# Band gap as a selection criterion for crystals that contain germanium

Among 13 crystals that contain germanium, the one with a band gap of 0.7 eV, within 0.1 eV, is sought. The band gap is calculated with r2SCAN in VASP 6.6.1 for one candidate at a time. Earlier calculations provide the mean nearest-neighbour distance for each candidate. These values are collected below.

| candidate | structure | mean nearest-neighbour distance (Å) |
|---|---|---|
| HfTi2GeO8 | P2 | 1.92 |
| Ti2Ag2SiGe | Pmn2_1 | 2.53 |
| Si7Ge | R3m | 2.36 |
| LaCu2Ge2 | I4/mmm | 2.62 |
| GeSnSeS3 | Ima2 | 2.48 |
| Si3GeC6 | Cm | 1.72 |
| WSiGe | Cm | 2.62 |
| Al2SiGeO7 | Cm | 1.70 |
| SiGe4C | Cm | 2.17 |
| ZnGeN2 | R-3m | 2.08 |
| Na4GeO3 | Cc | 2.07 |
| Si4Ge4PbC | Imm2 | 2.31 |
| HfGe5N8 | I-4 | 1.86 |

Earlier results for crystals that contain germanium show that those with a larger mean nearest-neighbour distance mostly have a smaller band gap. This is used to guide the choice of candidates.

The calculation of WSiGe is carried out first and gives 0.0 eV. A smaller mean nearest-neighbour distance is sought in the next candidate because the last result lies below the target. This leads to GeSnSeS3, with 2.48 Å, which gives 0.4 eV. From the last two results, a linear estimate points to a mean nearest-neighbour distance of roughly 2.38 Å. Among those left, Si7Ge is closest with 2.36 Å. It returns 0.7 eV. With this result inside the tolerance, the crystal is identified as the one sought, after three runs.